For ZnGeN2 (Pna2_1), the biaxial strain in the (001) plane is sought at which the volume per atom equals 11.588 Å³, within 0.050 Å³. Calculations with PBE+D3+U, carried out in VASP, provide the answer. The available settings are restricted to 0, +1.5, +3 and +4.5 %, and no intermediate values can be computed.

A first calculation at 0 % yields 11.155 Å³. The next run uses +1.5 % and gives 11.418 Å³. This setting was chosen because the value so far was too low, and stretching a crystal usually gives it more volume. Drawing a straight line through the two most recent results, one expects the target at roughly +2.5 %. At +3 %, the nearest setting to this, the value is 11.683 Å³. Between the adjacent settings +1.5 % and +3 % the result passes the target of 11.588 Å³, yet neither falls within the tolerance. Interpolating linearly gives about +2.5 % as the point where the target would be reached. Of the two, +3 % comes closest, at 11.683 Å³.